The aim was to find, among 12 nitrogen-doped crystals, a crystal whose maximum gap near the Fermi level is 3.95 eV to within 0.10 eV. Each candidate was calculated separately using PBEsol in VASP. From earlier calculations, the change in volume per atom is already available for all candidates:

| candidate | crystal structure | defect | change in volume (%) |
|---|---|---|---|
| Ti3SiO8 | P-4m2 | N-doped, cell of 24 atoms | 0.83 |
| MgO | rock salt | N-doped, cell of 32 atoms | 0.97 |
| GaAlP2 | P-4m2 | N-doped, cell of 32 atoms | -3.71 |
| Ag2S | Cmcm | N-doped, −2.4% biaxial strain in the (001) plane, cell of 24 atoms | -1.62 |
| CdS | zinc blende | N-doped, cell of 32 atoms | -2.92 |
| ZnCr2O4 | spinel | N-doped, cell of 28 atoms | -0.44 |
| SiC | zinc blende | N-doped, cell of 54 atoms | -0.53 |
| LiTaO3 | Cmcm | N-doped, cell of 30 atoms | 0.56 |
| LaScTa2O8 | Cm | N-doped, cell of 24 atoms | -0.30 |
| SrBi2O6 | P-31m | N-doped, cell of 27 atoms | 0.74 |
| Ba3Hf2SnO9 | P-3m1 | N-doped, cell of 30 atoms | 0.66 |
| NiO | R-3m | N-doped, cell of 28 atoms | -0.69 |

The choice of the next candidate is guided by earlier results for nitrogen-doped crystals, in which a larger change in volume per atom mostly coincided with a larger maximum gap near the Fermi level. The calculation for N-doped Ti3SiO8, the first candidate, gives 2.13 eV. Too low, so N-doped MgO was next, as its change in volume per atom of 0.97 % is larger. The result was 3.93 eV. With this result, the crystal sought has been found, after two runs.